## A crystal with a chosen bulk modulus, picked from crystals of space group Cmmm

Search over 14 crystals of space group Cmmm for a bulk modulus of 291.42 GPa, within 6.00 GPa. Method: PET-OMat-S. Program: UPET. One candidate per run. Earlier calculations give the volume per atom of each candidate:

```
candidate,volume per atom (Å³)
TiNbMn2O8,11.01
ZnCoF4,12.15
LaAl2Co,20.33
CoNiPt2,13.37
YIn3N4,13.48
Y2MgNiAg,22.48
Ni9PdPt2,12.08
Y2MgCdNi,23.44
ZrHfTi2N2,14.13
ZrMo3N4,10.56
NiCu2Pt,12.67
SrAl3Ga,21.91
Ta3BeGa,15.53
Y2MgNiAu,22.09
```

For crystals of space group Cmmm, earlier results indicate that the bulk modulus is mostly lower where the volume per atom is larger. The search uses this to decide which candidate to try.

Run 1 is ZnCoF4. Its bulk modulus comes out as 98.05 GPa.

Below the target. A smaller volume per atom is needed, so ZrMo3N4 comes next, with 10.56 Å³. Its result is 289.78 GPa.

This is the crystal searched for. The search ends.